### Locating the biaxial strain in the (0001) plane at which ZrSnO3 (R3m) attains a given volume per atom

At what biaxial strain in the (0001) plane does the volume per atom of ZrSnO3 (R3m) reach 14.327 Å³, within 0.010 Å³? We answer this with PBEsol calculations in the unnamed plane-wave code. Runs are limited to -1, -0.5, 0, +0.5 and +1 %, and no intermediate settings are available.

The initial calculation at +1 % yields 14.580 Å³. So far the value is too high. It is known that stretching a crystal usually gives it more volume. The search therefore moves to +0.5 %, which gives 14.516 Å³. The last two results define a straight line that meets the target at about -0.98 %. At -1 %, the nearest setting available, the value is 14.323 Å³. The result is within the tolerance of the target value, so no further runs are needed.